Among 11 crystals of space group I4/mmm, the aim was to find one with an entropy at 298 K of 19.05 J/(K·mol of atoms) within 1.00 J/(K·mol of atoms). The entropy at 298 K was calculated for one candidate at a time with PET-OMAD-S in UPET 0.3.1.

The volume per atom of each candidate, known from earlier calculations, is listed below.

```json
[
  {"candidate": "WSi2", "volume per atom (Å³)": 13.378},
  {"candidate": "ZrNi2Si2", "volume per atom (Å³)": 13.421},
  {"candidate": "TlPd3", "volume per atom (Å³)": 16.078},
  {"candidate": "Ba2HfO4", "volume per atom (Å³)": 16.402},
  {"candidate": "Au2Sn", "volume per atom (Å³)": 19.307},
  {"candidate": "W2Mo", "volume per atom (Å³)": 15.577},
  {"candidate": "HfH2", "volume per atom (Å³)": 8.483},
  {"candidate": "SrCu2Se2", "volume per atom (Å³)": 19.391},
  {"candidate": "SrRh2P2", "volume per atom (Å³)": 17.907},
  {"candidate": "YSc2N3", "volume per atom (Å³)": 12.282},
  {"candidate": "Ca2As", "volume per atom (Å³)": 26.374}
]
```

Among crystals of space group I4/mmm, earlier results showed that the entropy at 298 K was mostly higher where the volume per atom was larger, and candidates were chosen accordingly.

1. The search began with TlPd3, which gave 40.31 J/(K·mol of atoms).
2. The result was too high, so a crystal with a smaller volume per atom was chosen next: HfH2, with a volume per atom of 8.483 Å³. It gave 14.03 J/(K·mol of atoms).
3. The value was below the target. A crystal with a larger volume per atom, YSc2N3 at 12.282 Å³, was calculated next and yielded 18.38 J/(K·mol of atoms).

The crystal YSc2N3 met the target with 18.38 J/(K·mol of atoms), after three runs.